This entry records the search for the pressure at which the density of W4TeSe4S3 (P3m1) reaches 8.962 g/cm³, within 0.020 g/cm³. Each run is an r2SCAN+D3(BJ) calculation performed in VASP 6.6.1. Calculations are available only at the following settings: 0, 0.5, 1, 1.5 and 2 GPa.

Starting at 0 GPa, the value obtained is 8.787 g/cm³. So far the result is too low. It is known that pressure raises the density. The search therefore moves to 1 GPa, which yields 8.971 g/cm³. This value meets the target of 8.962 g/cm³ within the tolerance, which concludes the search.